We wanted to find the share of S replaced by Se at which the volume per atom of Cd2TeS (P3m1) came to 30.920 Å³, within 0.100 Å³, and answered this with PBEsol calculations in VASP. Only 0, 33.3, 66.7 and 100 % were open to calculation, so the answer had to be chosen from among these values.

A first run was made at 0 %. It gave 29.295 Å³. With the first run at the end of the available range and its result too low, every remaining candidate lay on one side. We took 33.3 % next and obtained 29.896 Å³.

According to a straight line through the two latest points, the target lay near 90 %. A run at 100 %, as close to this as possible, gave 31.170 Å³. With the target between the values at 33.3 % and 100 %, the next setting was 66.7 %, in between. It gave 30.522 Å³. The runs for 66.7 % and 100 %, neighbours among the available settings, lay on either side of 30.920 Å³. Both were outside the tolerance, so no setting was found. The nearer result was 31.170 Å³ for 100 %. Along a straight line between the two results, the target would have been reached at about 87 %.